Search for a target minimum direct gap in a set of crystals that contain indium

Which of 14 crystals that contain indium has a minimum direct gap of 2.47 eV, within 0.20 eV? The minimum direct gap is calculated for one candidate at a time with HSE06 in VASP 6.6.1. The geometries were not optimised in these runs but taken from relaxations performed with PBEsol. The mean atomic mass of each candidate is already known and is listed below.

```
candidate,structure,mean atomic mass (u)
InBr,Cmcm,97.4
InAgW2O8,P2,59.9
InAlN2,R3m,42.5
AlInCu2O4,C2/m,41.6
In4Sb3P,P-43m,106.9
Al2InSb2As,I-4m2,81.2
ScAl2InO6,Cm,31.0
GaIn4Sb5,I-4,113.8
AlIn5P6,P-4m2,65.6
Ga4InSb5,I-4m2,100.3
In2Te3,Imm2,122.5
Sc2InBiO6,Cm,51.0
CsInCl4,P4_2/nmc,64.9
In3AuP2Te2,P-4m2,107.3
```

In earlier results for crystals that contain indium, the mean atomic mass and the minimum direct gap mostly move in opposite directions, so that a higher mean atomic mass tends to accompany a smaller minimum direct gap. This informs the choice of candidate.

The search starts with GaIn4Sb5, and the result is 0.50 eV. The value lies below the target. Moving to a lower mean atomic mass, the next choice is Al2InSb2As (mean atomic mass: 81.2 u), with the result 1.15 eV. The last value being too low, Sc2InBiO6 follows, with a lower mean atomic mass of 51.0 u. It returns 3.89 eV. On a linear estimate from the last two results, a mean atomic mass of roughly 66.7 u is required. The nearest remaining candidate is AlIn5P6, at 65.6 u, which yields 1.84 eV. The straight line through the two most recent results reaches the target near a mean atomic mass of 61.1 u. InAgW2O8, with 59.9 u, is the closest candidate left. Its result is 2.55 eV. This crystal therefore meets the requirement, and the search concludes after five runs.